### Locating the pressure that yields the required mean nearest-neighbour distance in K2GaBO4 (F-43m)

To find the pressure giving K2GaBO4 (F-43m) a mean nearest-neighbour distance of 1.897 Å (tolerance 0.002 Å), a series of r2SCAN calculations was carried out in VASP. The settings open to calculation are limited to 0, 2.5, 5 and 7.5 GPa.

The initial calculation, at 0 GPa, returns 1.930 Å. At this stage the result is too high. It is known that pressure usually brings the atoms closer together, so the search moved to 2.5 GPa, which gave 1.918 Å.

A straight line through the last two runs reaches the target at about 6.9 GPa. The nearest available setting is 7.5 GPa, which gives 1.896 Å. The run at 7.5 GPa gives 1.896 Å, which meets the target of 1.897 Å. This took three runs in all.